# Choice of strain along [001] under uniaxial stress for a target volume per atom of Ba2ZrTiO6 (P4/mmm)

Runs with rigid-ion Morse in LAMMPS determine at which strain along [001] under uniaxial stress the volume per atom of Ba2ZrTiO6 (P4/mmm) comes to 13.898 Å³, within 0.010 Å³. Runs can be made at -1, 0, +1 and +2 % and at no other settings.

The first run, at 0 %, gives 13.766 Å³. The value so far is too low. Since stretching a crystal usually gives it more volume, the next setting is +1 %, which gives 13.834 Å³. Fitting a straight line to the last two runs puts the target near +1.9 %. At +2 %, the nearest available setting, the result is 13.904 Å³. This is within tolerance of the target, 13.898 Å³, and the search ends after three runs.